# Biaxial strain in the (10-10) plane and the volume per atom of InN (wurtzite)

We seek the biaxial strain in the (10-10) plane for which the calculated volume per atom of InN (wurtzite) equals 15.959 Å³ within 0.020 Å³. All runs use PBE in VASP. Calculations are available only at the following settings: -2.25, -1.5, -0.75 and 0 %.

At 0 %, the starting point, the result is 16.093 Å³. The value so far is too high. Since stretching a crystal usually gives it more volume, the next setting is -1.5 %, which gives 15.816 Å³. A linear estimate gives about -0.73 %. The next run uses the nearest available setting, -0.75 %, and yields 15.955 Å³. The target is reached within the tolerance after three runs, and the search ends here.